Selecting among crystals of space group P3m1 a crystal with a chosen longitudinal speed of sound

The task is to find, among 11 crystals of space group P3m1, a crystal whose longitudinal speed of sound is 2.925 km/s, allowing a deviation of 0.200 km/s. We calculate the candidates one after another with r2SCAN in the unnamed plane-wave code.

Before we begin, it is helpful to see the mean nearest-neighbour distance of each candidate. The values in the table come from earlier calculations.

```
candidate  mean nearest-neighbour distance (Å)
Hg4SeS3                                   2.58
Ta2NbSiC4                                 2.00
Zr2HfC2N                                  2.30
Al2CuRh                                   2.51
HfAl2W3C2                                 2.30
HfWN                                      2.17
TiAl2W3C2                                 2.27
AlIn3N4                                   2.05
GaAlN2                                    1.91
Hg3TeSeS                                  2.67
ZrAl2W3C2                                 2.30
```

For crystals of space group P3m1, earlier results suggest a simple rule: where the mean nearest-neighbour distance is larger, the longitudinal speed of sound is mostly lower. We let this rule guide the search.

Our starting candidate is Hg4SeS3, whose longitudinal speed of sound is found to be 3.141 km/s.

This is too high, so we next choose a crystal with a larger mean nearest-neighbour distance: Hg3TeSeS, whose mean nearest-neighbour distance is 2.67 Å. It gives 2.917 km/s.

This crystal meets the target within the tolerance, which concludes the search.